### Matching a target maximum atomic spin moment within a set of films that contain scandium

Search among 9 films that contain scandium for a maximum atomic spin moment of 0.5 μB, within 0.1 μB. Method: PBE in VASP, one candidate per run.

The table below lists the density of states near the Fermi level of every candidate, taken from earlier calculations.

| candidate | crystal structure | film | DOS within 0.2 eV of the Fermi level (states/eV per atom) |
|---|---|---|---|
| ScTaCo2(110) | P4/mmm | 8.7 Å | 0.7 |
| GdScSb2(001) | – | 12 Å, Gd at the surface | 0.2 |
| ScMnAu4(010) | C2/m | 7.2 Å | 0.6 |
| La2ScFeO6(11-20) | P-6m2 | 5.7 Å | 0.2 |
| Sc4V3In2N9(10-10) | – | 8 Å, In at the surface | 0.3 |
| Lu2Sc4V3N9(10-10) | – | 8 Å, Lu at the surface | 0.4 |
| ScHfCo2(110) | Heusler | 4.4 Å | 0.9 |
| ScTaFeCo(110) | P4mm | 8.7 Å | 0.7 |
| Sc2Mn3Pt5Sb5(110) | – | 11 Å, Sc at the surface | 0.3 |

Among films that contain scandium, a higher density of states near the Fermi level mostly goes with a smaller maximum atomic spin moment, according to earlier results. The search uses this.

First candidate: Sc4V3In2N9(10-10). Its maximum atomic spin moment is 1.0 μB.

Above target. Lu2Sc4V3N9(10-10), whose density of states near the Fermi level is higher at 0.4 states/eV per atom, gives 0.5 μB.

This is the crystal that was sought. The search ends.